We want the density of Ta3CrMo2N6 (C2/m) to equal 12.21 g/cm³, within 0.02 g/cm³. The setting we vary is the biaxial strain in the (001) plane. Each run is a PBE calculation in Quantum ESPRESSO 7.5. Keep in mind that only a few settings are available. They are -2.25, -1.5, -0.75 and 0 %.

At 0 %, the first calculation yields 11.79 g/cm³.

The current value is too low. Here the physics helps, since stretching a crystal usually lowers its density. The next setting is therefore -0.75 %. It gives 11.92 g/cm³.

A linear estimate from the last two runs points to about -2.42 %. We cannot use that exact value. The closest setting is -2.25 %, and it gives 12.20 g/cm³.

This is within the tolerance. So the search stops here.